Wanted is the share of Ag replaced by Fe at which the mean nearest-neighbour distance of Ag (fcc) comes to 2.610 Å, give or take 0.010 Å. The answer comes from calculations with PBEsol in VASP. Results can be obtained at 0, 25, 50 and 75 % only.

The search starts at 0 %. The result is 2.865 Å. At the extreme setting of the first run, the value is too high. This leaves settings on one side only. The search moves to 25 %. It gives 2.812 Å. The direction was right, but the step was too small. The next run is at 50 % and gives 2.667 Å. That moved toward the target but stopped short. A run further on, at 75 %, gives 2.611 Å. This meets the target of 2.610 Å. The search took four runs.